## Which biaxial strain in the (001) plane gives MnFe2Ni7Pd2 (Pmm2) the wanted volume per atom

To find the biaxial strain in the (001) plane at which the volume per atom of MnFe2Ni7Pd2 (Pmm2) is 11.271 Å³, within 0.030 Å³, I ran a series of calculations with PBEsol in VASP 6.6.1. Runs are possible only at -3, -1.5, 0, +1.5 and +3 %, so that is the set of settings to choose from.

My starting point was 0 %, and the result there was 11.489 Å³. The value so far was too high, and since stretching a crystal usually gives it more volume, the next setting had to lie on the side that corrects this. I chose -1.5 %, which gave 11.341 Å³.

The change was in the right direction, only too small, so I moved further to -3 %. That gave 11.178 Å³. No setting reached the target in the end. -3 % and -1.5 % are neighbours among the available settings, and 11.271 Å³ lies between their results, yet neither result falls within the tolerance. The closer of the two is -1.5 %, with 11.341 Å³, and a straight line between them reaches the target at about -2.1 %.